## Finding a crystal with a set net spin moment per atom among crystals that contain ruthenium

Which of 9 crystals that contain ruthenium reaches a net spin moment per atom of 1.827 μB? A deviation of up to 0.040 μB is accepted. The candidates are calculated one after the other, using SCAN in VASP. The following table gives the density of states near the Fermi level of the candidates. These values come from earlier calculations.

```
candidate	DOS within 0.2 eV of the Fermi level (states/eV per atom)
FeRu (CsCl type)	1.329
Hf2RuSiN4 (Pmmm)	0.179
BaRuO3 (cubic perovskite)	0.255
Sr2HfRuO6 (P4/mmm)	0.151
AgRu (WC type)	0.757
CoRu (CsCl type)	1.164
CdNi2Ru (Heusler)	0.974
Sr2HfRuO6 (I4/m)	0.682
TaRuC2 (P4/mmm)	0.471
```

The choice of candidates relies on earlier results for crystals that contain ruthenium. There, the net spin moment per atom mostly rises with the density of states near the Fermi level. Those with a higher density of states near the Fermi level mostly have a larger net spin moment per atom. The first candidate is Sr2HfRuO6 (P4/mmm). Its net spin moment per atom comes out as 0.200 μB. The value lies below the target. So the next candidate should have a higher density of states near the Fermi level. FeRu is chosen, at 1.329 states/eV per atom. Its result is 1.845 μB. Its value meets the target of 1.827 μB within the tolerance. The search stops with this crystal.